# Finding a crystal with a chosen band gap among films with (11-20) faces

The question here is which of 10 films with (11-20) faces has a band gap of 1.579 eV, within 0.060 eV. We calculate the band gap for one candidate at a time, using PBE in SIESTA. The candidates and their mean nearest-neighbour distance, as known from earlier calculations, are these:

<table>
<tr><th>candidate</th><th>crystal structure</th><th>film</th><th>mean nearest-neighbour distance (Å)</th></tr>
<tr><td>TaN(11-20)</td><td>WC type</td><td>5.8 Å</td><td>2.121</td></tr>
<tr><td>Y2ScAlN4(11-20)</td><td>–</td><td>8 Å, Al at the surface</td><td>2.020</td></tr>
<tr><td>ZnO(11-20)</td><td>wurtzite</td><td>6.6 Å</td><td>1.932</td></tr>
<tr><td>InN(11-20)</td><td>wurtzite</td><td>3.6 Å</td><td>2.099</td></tr>
<tr><td>MgSnAs2(11-20)</td><td>R3m</td><td>8.7 Å</td><td>2.607</td></tr>
<tr><td>Bi(11-20)</td><td>R-3m</td><td>9.2 Å</td><td>3.087</td></tr>
<tr><td>CdCu2Sn(11-20)</td><td>P-6m2</td><td>4.2 Å</td><td>2.594</td></tr>
<tr><td>LiCuPb(11-20)</td><td>P6_3/mmc</td><td>9.3 Å</td><td>2.767</td></tr>
<tr><td>NiAg(11-20)</td><td>WC type</td><td>5.5 Å</td><td>2.489</td></tr>
<tr><td>Mg3Bi2(11-20)</td><td>P-3m1</td><td>4.7 Å</td><td>2.943</td></tr>
</table>

In films with (11-20) faces, as earlier results show, the band gap mostly decreases as the mean nearest-neighbour distance becomes larger. This served as our guide in the search.

For TaN(11-20), the first candidate, the calculated band gap is 0.000 eV.

The result is below the target. We therefore pick ZnO(11-20), whose mean nearest-neighbour distance is smaller at 1.932 Å, and obtain 1.717 eV.

A straight-line estimate through the latest two results gives a mean nearest-neighbour distance of about 1.947 Å. Of the candidates not yet calculated, Y2ScAlN4(11-20) lies nearest, at 2.020 Å, and yields 1.600 eV.

This crystal is the one the search was after. Finding it took three runs in total.